## CoSi2 (fluorite): in-plane stress against biaxial strain in the (110) plane

The task is to determine the biaxial strain in the (110) plane that brings the in-plane stress of CoSi2 (fluorite) to 5.1 GPa, allowing a deviation of 0.5 GPa. Each run is an LDA calculation in VASP 6.6.1. Consider only -1.6, -0.8, +0.8 and +1.6 %, since runs at any other setting are not possible here.

Start with −0.8 %. The result is −2.9 GPa.

The value so far is too low. Since more stretching needs more tensile stress, the next setting is +0.8 %. It gives 2.6 GPa.

A linear estimate based on the last two runs gives about +1.53 %. At +1.6 %, the nearest available setting, the result is 4.8 GPa.

The value is accepted. In total, three runs were made.